Matching a target minimum direct gap within crystals of space group R3

Aim: find which of 11 crystals of space group R3 has a minimum direct gap of 1.807 eV, within 0.090 eV. The minimum direct gap is calculated with PBE in VASP, one candidate at a time. Table: formation energy for each candidate, from earlier calculations.

```
candidate  formation energy (eV/atom)
MgHf2CdO6                       -2.86
Li2GeTeO6                       -1.53
Na2NbBiO6                       -1.74
Nb2PbO6                         -2.43
Ga2InBiO6                       -1.53
Mg2TiSiO6                       -2.82
Pt3PO4F3                        -0.86
AlGa5P6                         -0.45
ScAlO3                          -3.21
Cd2WGeO6                        -1.47
LuIn3O6                         -2.08
```

Earlier data on crystals of space group R3: formation energy and minimum direct gap mostly move in opposite directions. So a higher formation energy points to a smaller minimum direct gap. This guides the selection.

Mg2TiSiO6 is calculated first. The minimum direct gap is 3.416 eV.

The result is too high. Next is a crystal with a higher formation energy: Li2GeTeO6, with -1.53 eV/atom. It gives 1.855 eV.

This crystal meets the target. The search is complete.